Dependence of the minimum direct gap of MgIn4HgS8 (F-43m) on biaxial strain in the (110) plane

The question addressed was at what biaxial strain in the (110) plane the minimum direct gap of MgIn4HgS8 (F-43m) would be 1.543 eV, with a tolerance of 0.030 eV. It was answered by a series of r2SCAN calculations in the unnamed code. Only the settings 0, +1.5, +3 and +4.5 % were accessible to the calculations.

The initial setting was +3 %, for which 1.141 eV was obtained.
The value was below the target. To establish the direction of change, a second run was made at +4.5 %, and it gave 0.912 eV.
A linear estimate put the target at approximately +0.4 %. The closest setting that could be used was 0 %, where the result was 1.540 eV.
With 1.540 eV at 0 %, the target of 1.543 eV was met. In total, three runs were made.